Which of 8 crystals of space group C2/m that contain hydrogen has a density of 5.82 g/cm³, within 0.30 g/cm³? To find out, the density was calculated for one candidate after another with PBE in the unnamed code.

The table below gives the mean atomic mass of every candidate, which was known beforehand.

| candidate | mean atomic mass (u) |
|---|---|
| Na3LiH8Cl4O4 | 14 |
| Cu2H | 43 |
| MgH4Cl2O2 | 15 |
| V2H | 34 |
| NaLi3H8Cl4O4 | 13 |
| FeH4Cl2O2 | 18 |
| MnH4Cl2O2 | 18 |
| Ta2H | 121 |

In earlier results for crystals of space group C2/m that contain hydrogen, the mean atomic mass and the density mostly rise together, with a higher mean atomic mass going with a higher density, and this guided the choice.

1. First, Na3LiH8Cl4O4 was calculated, and the result is 1.74 g/cm³.
2. As this is too low, a crystal with a higher mean atomic mass was needed, and Cu2H, at 43 u, gives 8.00 g/cm³.
3. Based on a straight line through the last two results, the mean atomic mass needed is about 33 u. The closest remaining candidate is V2H (34 u), giving 5.91 g/cm³.

Since this is within the tolerance, the search ended here with the crystal that was being looked for, having needed three runs.